Using LAMMPS 22 Jul 2025 with Stillinger-Weber, we calculate the maximum zone-centre phonon frequency without LO shift of 11 crystals that contain mercury, one at a time, looking for a value of 203 cm⁻¹ within 6 cm⁻¹. The table below lists the mean nearest-neighbour distance of every candidate, taken from earlier calculations.

| candidate | mean nearest-neighbour distance (Å) |
|---|---|
| CdHgSeS (Pmm2) | 2.56 |
| ZnHg3Se2S2 (P3m1) | 2.51 |
| Cd3Hg3SeS5 (P3m1) | 2.54 |
| ZnHg3Se4 (Amm2) | 2.55 |
| Zn3Hg5Se4S4 (Cm) | 2.49 |
| Cd3Hg2SeS4 (R3m) | 2.54 |
| ZnHg4Te5 (Imm2) | 2.73 |
| CdHg4S5 (R3m) | 2.53 |
| ZnCdHgTe3 (Imm2) | 2.73 |
| ZnHg4S5 (R3m) | 2.47 |
| Hg8Te7Se (Pmm2) | 2.76 |

In earlier results for crystals that contain mercury, crystals with a larger mean nearest-neighbour distance have usually had a lower maximum zone-centre phonon frequency without LO shift. The search makes use of this trend.

1. Our first candidate, ZnHg4S5, gives 442 cm⁻¹.
2. The result is above the target, so we move to a crystal with a larger mean nearest-neighbour distance. We choose Hg8Te7Se (2.76 Å), which gives 200 cm⁻¹.

This is the crystal we were looking for, so the search stops here.